It is to be determined at which biaxial strain in the (0001) plane the mean nearest-neighbour distance of CuPt (R-3m) is 2.6364 Å, with a tolerance of 0.0005 Å. PET-OMAD-S calculations in UPET are used for this. The choice of setting is confined to -1, -0.5, 0, +0.5 and +1 %, as runs cannot be performed anywhere else.

A first run was made at +0.5 %, giving 2.6313 Å. As the value is too low and the direction could not yet be judged, a second run was carried out at 0 %. A value of 2.6340 Å was obtained. A straight line through the last two runs reaches the target at about -0.44 %. The nearest available setting, -0.5 %, was run next and gave 2.6367 Å. As the target is reached within the tolerance, the search is stopped. Three runs were made in all.

The runs reported so far are collected in the following table, in the order in which they were made.

\begin{tabular}{lr}
\hline
strain (\%) & mean nearest-neighbour distance (Å) \\
\hline
0.5 & 2.6313 \\
0 & 2.6340 \\
-0.5 & 2.6367 \\
\hline
\end{tabular}